The pressure at which ScInN2 (P4/mmm) attains a prescribed density

The aim is to determine the pressure at which the density of ScInN2 (P4/mmm) reaches 6.478 g/cm³ to within 0.007 g/cm³. The question is addressed through calculations with r2SCAN+rVV10 in VASP 6.6.1. Runs were possible at 0, 1.5, 3 and 4.5 GPa only, and the discussion below is confined to these settings.

The first calculation, at 3 GPa, gives 6.567 g/cm³. At 1.5 GPa, the calculation gives 6.520 g/cm³. This setting was selected because the preceding value was too high and because pressure raises the density.

A linear estimate based on the last two runs places the target near 0.2 GPa. The closest setting that can be used is 0 GPa, and there the result is 6.473 g/cm³. As this value is within the tolerance of the target, the search is concluded, having required three runs in total.